## Finding the pressure that sets the Fermi velocity of ZrH2 (I4/mmm)

For ZrH2 (I4/mmm), the pressure is adjusted until the Fermi velocity comes to 4.797 ×10⁵ m/s, within 0.040 ×10⁵ m/s. The Fermi velocity is calculated with PBEsol in Quantum ESPRESSO. Runs are available only at 0, 5, 10 and 15 GPa.

The first run, at 0 GPa, gives 4.500 ×10⁵ m/s. The starting setting was the most extreme one available. Its value fell short of the target. Settings on the far side do not exist, so the search moved the other way. With 5 GPa, the value is 4.789 ×10⁵ m/s. This is within the tolerance of the target, so the search stops.